The volume per atom of Ti2NiPdSi4 (Pm) as a function of strain along [001] under uniaxial stress

We want to find the strain along [001] under uniaxial stress at which the volume per atom of Ti2NiPdSi4 (Pm) comes to 13.989 Å³, to within 0.008 Å³, and use PBEsol calculations in VASP for this purpose. It is worth keeping in mind that the runs are limited to a fixed set of settings, namely 0, +1.2, +2.4 and +3.6 %.

The first run, at +1.2 %, gives 13.886 Å³. Our current result is too low. We know from physics that stretching a crystal usually gives it more volume. This points to +3.6 % as the next setting, and the calculation gives 13.991 Å³. This is within the tolerance of the target, so the search ends here. If we interpolate between the runs, the value 13.989 Å³ itself is reached at roughly +3.55 %.